So for FeNiPt (P3m1), we're looking for the biaxial strain in the (0001) plane where the density comes out at 13.135 g/cm³, within 0.040 g/cm³. The runs are PET-OMat-S, done in UPET 0.3.1. The choices are -2, -1, 0, +1 and +2 %. Those are the only settings we can run.

Let's begin at +1 %. We get 12.959 g/cm³. The last value was too low. We know stretching a crystal usually lowers its density. That tells us the side to search. -1 % is next, and it gives 13.315 g/cm³. The straight line through the last two results reaches the target near 0.0 %. So next is 0 %, the closest we have. That gives 13.129 g/cm³. That is inside the tolerance. We end the search after three runs.

Here are all the runs, in the order we made them.

```
strain (%),density (g/cm³)
1,12.959
-1,13.315
0,13.129
```